The mean nearest-neighbour distance of GaInO3 (R-3) should reach 1.9404 Å within 0.0020 Å. The pressure is varied to find the point. Method: PET-OMAD-S, program: UPET 0.3.1. The choice is limited to 0, 4, 8 and 16 GPa. Runs at other settings are not possible.

Starting point: 0 GPa. Result: 1.9883 Å. Pressure usually brings the atoms closer together. The value so far is too high. So 8 GPa is tried next. It gives 1.9613 Å. The last two points on a straight line give about 14.2 GPa for the target. The run goes to 16 GPa, the nearest option, and gives 1.9390 Å. The target was 1.9404 Å. This result is within the tolerance. No further runs are needed.